The Fermi velocity of crystals of the Cu3Au type and the search for a wanted value

This section searches 16 crystals of the Cu3Au type for one with a Fermi velocity of 2.592 ×10⁵ m/s, to within 0.200 ×10⁵ m/s. Candidates are calculated one at a time with AM05 in VASP 6.6.1. The following table collects the mean nearest-neighbour distance of every candidate, taken from earlier calculations.

| candidate | mean nearest-neighbour distance (Å) |
|---|---|
| HfRh3 | 2.74 |
| GaIr3 | 2.71 |
| GaNi3 | 2.49 |
| YPb3 | 3.40 |
| NiPt3 | 2.70 |
| MnPt3 | 2.73 |
| YPd3 | 2.87 |
| Co3Pt | 2.54 |
| TaCo3 | 2.53 |
| Ti3Mn | 2.78 |
| Au3Pd | 2.84 |
| ScAl3 | 2.88 |
| AlIr3 | 2.70 |
| YPt3 | 2.87 |
| YNi3 | 2.68 |
| V3Pd | 2.67 |

The choice was guided by a trend seen in earlier results for crystals of the Cu3Au type, namely that a larger mean nearest-neighbour distance mostly comes with a higher Fermi velocity.

The first candidate is YPb3, and its Fermi velocity comes out as 6.454 ×10⁵ m/s. As this is above the target, the next candidate is ScAl3, whose mean nearest-neighbour distance of 2.88 Å is smaller. Its calculation yields 7.198 ×10⁵ m/s. Against the rule of thumb, ScAl3 lies further from the target than the previous candidate. Evidently the mean nearest-neighbour distance is not all that counts, and further candidates are considered. Since the result lies above the target, the next candidate should have a smaller mean nearest-neighbour distance. This is GaNi3, with 2.49 Å, and its calculation gives 2.321 ×10⁵ m/s. A linear estimate from the two most recent results places the target near a mean nearest-neighbour distance of 2.51 Å. Among the crystals left, TaCo3, with 2.53 Å, is closest and yields 2.491 ×10⁵ m/s. Since this lies within the tolerance, the crystal in question is the one sought, and the search stops after four runs.